### Finding the pressure that gives Co2Pt3Si10 (I4/mmm) a chosen density

At which pressure does the density of Co2Pt3Si10 (I4/mmm) come to 7.577 g/cm³, within 0.010 g/cm³? We answer this with PET-MAD-S 1.6 calculations in UPET 0.3.1. The available settings are 0, 1.5, 3, 4.5 and 6 GPa. No others can be used.

We start at 4.5 GPa. The result is 7.720 g/cm³. The value so far is too high. We know that pressure raises the density. The next setting is therefore 3 GPa. It gives 7.652 g/cm³.

A linear estimate puts the target at about 1.3 GPa. The closest setting we can use is 1.5 GPa. This yields 7.582 g/cm³. That lies within the tolerance. The search took three runs.

The next table gives each run from this solution in sequence.

| pressure (GPa) | density (g/cm³) |
|---|---|
| 4.5 | 7.720 |
| 3 | 7.652 |
| 1.5 | 7.582 |